The aim is to find the pressure at which AlFeBi2O6 (P4/mmm) has a density of 9.482 g/cm³, to within 0.010 g/cm³. Each run uses PBEsol in the unnamed code. Calculations are available only at 0, 1.5, 3, 4.5 and 6 GPa.

Run one is made at 0 GPa and gives 9.241 g/cm³. The current result is too low, and pressure raises the density. This points to 3 GPa as the next setting. The run there gives 9.380 g/cm³. The last two runs, joined by a straight line, meet the target near 5.2 GPa. Of the available settings, 4.5 GPa is closest. It gives 9.446 g/cm³. A linear estimate from the last two results puts the target near 5.3 GPa. The closest setting available, 6 GPa, gives 9.510 g/cm³. The search ends without a match. Settings 4.5 GPa and 6 GPa are neighbours, and their results bracket the target of 9.482 g/cm³. Neither is within the tolerance. The nearest result is 9.510 g/cm³, from 6 GPa. Linear interpolation places the target at about 5.3 GPa.